The target is a density of 0.68 g/cm³ for Li (bcc). A deviation of up to 0.01 g/cm³ is acceptable. We change the pressure and calculate with PBE in SIESTA 5.4.2. Keep in mind that only a few settings are available. They are 0, 1, 2 and 4 GPa.

The first run is at 0 GPa. It gives 0.58 g/cm³.

The current value is too low. Here the physics helps, since pressure raises the density. The next setting is therefore 1 GPa. It gives 0.62 g/cm³.

The last two runs define a straight line. That line hits the target near 2.5 GPa. We run at 2 GPa, the nearest setting, and obtain 0.65 g/cm³.

We moved in the right direction, but not far enough. The next run is further on, at 4 GPa. It gives 0.70 g/cm³.

The settings 2 GPa and 4 GPa are neighbours. The target of 0.68 g/cm³ lies between their results. Neither result is within the tolerance, though. The closer one is 4 GPa, with 0.70 g/cm³. A straight line between the two results reaches the target at about 3.2 GPa.